We search 13 crystals that contain tungsten for a longitudinal speed of sound of 4.45 km/s, within 0.10 km/s. Each candidate needs its own calculation. These use MACE-MPA-0 in MACE.

The volume per atom of each candidate was calculated earlier. The next table gives these values.

| candidate | volume per atom (Å³) |
|---|---|
| TaIrWMo (F-43m) | 16.036 |
| WB4 (Immm) | 8.643 |
| ZrWSi4 (F222) | 14.927 |
| PtIrW2 (Pmm2) | 15.215 |
| VWC2 (Pmm2) | 9.836 |
| WSiC2 (P6_3mc) | 11.483 |
| Zr4W3MoSi8 (Pm) | 15.948 |
| TaWC2 (P4/mmm) | 10.800 |
| HfWO4 (P4/mmm) | 10.812 |
| HfWGeC (R3m) | 14.560 |
| VWC2 (P-3m1) | 10.049 |
| AlWN2 (P3m1) | 11.143 |
| Fe7W (Im-3m) | 12.121 |

The choice is guided by earlier results for crystals that contain tungsten. In those, the volume per atom and the longitudinal speed of sound mostly move in opposite directions. A larger volume per atom therefore points to a lower longitudinal speed of sound.

The first candidate is VWC2 (Pmm2). Its longitudinal speed of sound comes out as 7.70 km/s.

The last result is too high. We therefore try TaIrWMo, whose volume per atom of 16.036 Å³ is larger. This gives 4.43 km/s.

The value agrees with 4.45 km/s within the tolerance. So this crystal is the one we wanted.